At what pressure does the lattice parameter a of TiC (rock salt) come to 4.2861 Å, within 0.0020 Å? To answer this, we carried out PBEsol calculations with SIESTA. Runs could be performed only at 0, 2.5, 5 and 10 GPa.

We started at 0 GPa, which gives 4.3003 Å. At this point the value is too high. It is known that pressure usually shortens the lattice parameters. Following this, we chose 5 GPa, which gives 4.2743 Å. Fitting a straight line to the last two points gives an estimate of about 2.7 GPa. The next run is at the nearest available setting, 2.5 GPa, and gives 4.2872 Å. The run at 2.5 GPa gives 4.2872 Å, which is close enough to 4.2861 Å. This took three runs in all.